### Setting the volume per atom of ZrSiO4 (P2/c) through the choice of pressure

The aim is the pressure that brings the volume per atom of ZrSiO4 (P2/c) to 11.10 Å³, within 0.02 Å³. Calculations with PET-MAD-S 1.6 in UPET answer this. Computations were restricted to 0, 1.5, 3 and 6 GPa.

The first run, at 0 GPa, gives 11.18 Å³. 1.5 GPa is chosen next because the value is too high and pressure lowers the volume per atom. It gives 11.09 Å³. This lies within tolerance, so the search stops after two runs. An interpolation between the runs puts exactly 11.10 Å³ at about 1.33 GPa.